Our aim was to find a candidate among 10 crystals that contain indium with a basal-plane phonon-limited hole mobility at 300 K within 8 cm²/(V s) of 65 cm²/(V s). The calculations were done one crystal at a time in Quantum ESPRESSO with PBEsol. The mobility also draws on other calculations: HSE06 bands from VASP, and GGA electron–phonon couplings from Quantum ESPRESSO. From earlier calculations we already know the effective hole mass for every candidate. These values are shown here:

```
candidate  structure  hole mass (mₑ)
ScIn2N3        P-3m1             0.4
YScIn2N4         R3m             0.4
InBSbP           R3m             0.2
ScAl2InN4       R-3m             0.7
YInSeS           R3m             0.3
AlInP2           R3m             0.2
AlInP2         P-4m2             0.2
Sc2AlInN4        R3m             0.6
GaInP2         P-4m2             0.2
ScInN2          P3m1             0.4
```

Earlier results for crystals that contain indium show that those with a larger effective hole mass mostly have a lower basal-plane phonon-limited hole mobility at 300 K. We used this to guide which candidate to try.

1. For ScAl2InN4, our first candidate, we get a basal-plane phonon-limited hole mobility at 300 K of 48 cm²/(V s).
2. The value is below the target, so we picked Sc2AlInN4, which has a smaller effective hole mass (0.6 mₑ). Its result is 69 cm²/(V s).

This crystal fits the target of 65 cm²/(V s), and the search ends after two runs.